## The strain along [100] under uniaxial stress at which SiGeO4 (Cmmm) reaches a set density

At which strain along [100] under uniaxial stress does the density of SiGeO4 (Cmmm) come to 5.18 g/cm³, within 0.01 g/cm³? The search answers this with rigid-ion Morse calculations in LAMMPS. Calculations are available only at -2, -1, 0, +1 and +2 %.

The first run is at 0 %. It gives 5.14 g/cm³. A result that is too low calls for a change of setting. The change is chosen because stretching a crystal usually lowers its density. −1 % is taken next. It yields 5.16 g/cm³.

By a straight line through the last two results, the target lies at about −2.0 %. Of the available settings, −2 % is nearest. It yields 5.19 g/cm³. This is within the tolerance. The search ends here.